The mean nearest-neighbour distance of Zn2Hg2TeSeS2 (Pm) as a function of biaxial strain in the (001) plane

The task is to find the biaxial strain in the (001) plane at which Zn2Hg2TeSeS2 (Pm) has a mean nearest-neighbour distance of 2.465 Å, to within 0.001 Å. Calculations with PET-OMat-S, run in UPET 0.3.1, are used for this. For this question, the available settings are -1.5, -1, -0.5 and 0 % only.

We begin at 0 %, which yields 2.469 Å.

Result so far: too high. Physical basis for the next step: stretching a crystal usually moves its atoms apart. Next setting: -0.5 %, giving 2.465 Å.

This agrees with the target of 2.465 Å to within the tolerance, which ends the search after two runs.